We looked for the share of S replaced by Te at which PbS (rock salt) has a density of 7.603 g/cm³, to within 0.030 g/cm³, using r2SCAN in VASP 6.6.1. Only the settings 0, 25, 50, 75 and 100 % were available for the runs.

Starting at 0 %, we obtained 7.499 g/cm³. After the first run at the end of the range gave too low a value, the only settings left were on one side of it. We ran 50 % next. The result was 7.707 g/cm³.

A linear estimate from the last two runs gave about 25 %. At 25 %, the nearest available setting, the result was 7.590 g/cm³. The search ended at 25 %, where the value of 7.590 g/cm³ met the target.